Using PBE+rVV10L in VASP, we calculate the mean nearest-neighbour distance of 10 crystals that contain zirconium one at a time until one comes to 2.278 Å, within 0.020 Å. For each candidate the mean atomic mass is known in advance, as shown in the following table.

\begin{tabular}{lrr}
\hline
candidate & structure & mean atomic mass (u) \\
\hline
Zr3Ge4Sn & P-43m & 85 \\
ZrMoN2 & R-3m & 54 \\
ZrV2 & cubic Laves & 64 \\
Zr2HfN3 & P-3m1 & 67 \\
ZrZnP & P-62m & 63 \\
ZrHf3C4 & Pm-3m & 84 \\
Zr2SiPb & Pmn2\_1 & 104 \\
ZrSe2 & CdI2 type & 83 \\
ZrHfSiGeO8 & I-4m2 & 42 \\
ZrTiPb2O6 & P4/mmm & 65 \\
\hline
\end{tabular}

Earlier results for crystals that contain zirconium show that those with a higher mean atomic mass mostly have a larger mean nearest-neighbour distance. This guides the choice of the next candidate.

We calculate ZrHfSiGeO8 first and obtain 1.770 Å.

Too low. The next candidate, Zr2HfN3, has a higher mean atomic mass (67 u) and gives 2.267 Å.

This result is within the tolerance of the target value, so the search stops, having needed two runs.